**Searching among crystals that contain indium for a target mean nearest-neighbour distance**

We search 11 crystals that contain indium for one whose mean nearest-neighbour distance equals 2.28 Å within 0.02 Å. Each candidate requires a calculation with PET-OMAD-S+D3(BJ), carried out in UPET. The candidates and their known mean atomic mass are as follows.

```
candidate             mean atomic mass (u)
In2S3 (R-3)                           65.2
Ga3In2P5 (R3m)                        59.4
YSc2In2N5 (R3m)                       47.8
AlIn5N6 (P3m1)                        57.1
Al2GaInN4 (Cm)                        36.8
Y2ScInN4 (Cm)                         49.2
InHF2 (P4/mmm)                        38.5
Al2In2SbAs2P (P1)                     73.3
Y3Sc2Al6InN12 (P31m)                  33.4
AlInAsP (R3m)                         61.9
Al2InP3 (Imm2)                        43.6
```

In earlier results for crystals that contain indium, the mean atomic mass and the mean nearest-neighbour distance mostly rise together: a higher mean atomic mass goes with a larger mean nearest-neighbour distance. This is used to select the next candidate.

We begin with Al2In2SbAs2P, which gives 2.46 Å.

The result exceeds the target. The next candidate therefore has a lower mean atomic mass: In2S3 (65.2 u), which gives 2.55 Å.

For In2S3, the value moved away from the target, contrary to the rule of thumb. Evidently the mean atomic mass does not decide the outcome alone, and the search goes on. Since the value lies above the target, Y2ScInN4 follows, with its lower mean atomic mass of 49.2 u. It yields 2.28 Å.

This agrees with the target of 2.28 Å within the tolerance, which identifies the crystal sought after three runs.